This entry determines the biaxial strain in its plane at which the minimum direct gap of MoTe2 (single layer) reaches 0.697 eV, within 0.020 eV, using PBE calculations in VASP. Runs exist for 0, +1.5, +3 and +6 % only.

A first calculation at 0 % returns 1.083 eV. Too high a value at the very first setting, which lies at one end of the range, leaves settings on one side only. Of these, +1.5 % is tried next and gives 0.968 eV.

A straight line through the last two runs reaches the target at about +5.0 %. The nearest available setting is +6 %, which gives 0.707 eV. The search is complete after three runs, since the result lies within the tolerance.